For CoPtO2 (R-3m), the basal-plane Drude plasma energy depends on the biaxial strain in the (0001) plane. The aim is to find the setting that gives 5.492 eV within a tolerance of 0.007 eV, and PBEsol calculations in the unnamed plane-wave code are used for this. It is assumed that runs are possible at 0, +1.5, +3 and +4.5 % and at no other settings.

A first run is made at 0 %, and a value of 5.630 eV is obtained. At the first setting, which lies at one end of those available, the value is too high. It follows that the next candidate is +1.5 %. This run gives 5.619 eV. The target has been approached but not reached. Continuing in the same direction, +4.5 % is chosen, and 5.495 eV is obtained. This value is accepted, as it lies within the tolerance of the target.